The aim is to find which of 13 films that contain tin has a surface energy of 1.081 J/m², to within 0.070 J/m². The surface energy is calculated for one candidate at a time with r2SCAN in the unnamed plane-wave code.

The candidates and their mean nearest-neighbour distance, as obtained in earlier calculations, are tabulated below.

```
candidate        crystal structure    film  mean nearest-neighbour distance (Å)
Sn4S5(001)                    I4/m  11.1 Å                               2.6242
Sr2SnO4(110)                  Cmce   7.8 Å                               2.1111
InSnBi(100)                   I4mm   7.2 Å                               3.0955
SnGeSiC(11-20)                 R3m   5.7 Å                               2.0458
GeSnSb2Te5(010)                 Cm  12.4 Å                               2.8080
InAuSn(001)                   C2/m  17.4 Å                               2.8235
Sr2HfSnO6(100)                I4/m   5.8 Å                               2.0808
Sn3N4(0001)                 P6_3/m   5.2 Å                               2.0011
ZnSnF6(10-10)                  R-3   7.6 Å                               1.9281
Mg3Sn(0001)               P6_3/mmc   5.2 Å                               3.1332
Nb2VSn(010)                   Ama2   7.3 Å                               2.5624
La2Ni2Sn(100)               P4/mbm   7.5 Å                               2.5784
Ni3Sn2(001)                   Pnma  12.3 Å                               2.5094
```

For films that contain tin, previous results indicate that the surface energy is mostly lower where the mean nearest-neighbour distance is larger, and the search makes use of this.

Sn3N4(0001) is taken first, and its surface energy is 1.853 J/m². Since the result is above the target, Ni3Sn2(001) is chosen next for its larger mean nearest-neighbour distance of 2.5094 Å. Its result is 1.282 J/m². Drawing a straight line through the two latest results gives a mean nearest-neighbour distance of about 2.6883 Å. Sn4S5(001), with 2.6242 Å, is the nearest of those remaining and gives 0.206 J/m². A straight line through the two most recent results gives an estimated mean nearest-neighbour distance of 2.5308 Å for the target. Nb2VSn(010), whose mean nearest-neighbour distance of 2.5624 Å is the nearest available, gives 2.148 J/m². The result lies above the target. The next choice, La2Ni2Sn(100), has a larger mean nearest-neighbour distance of 2.5784 Å and gives 1.118 J/m². The result is within tolerance of the target, which identifies this as the crystal sought.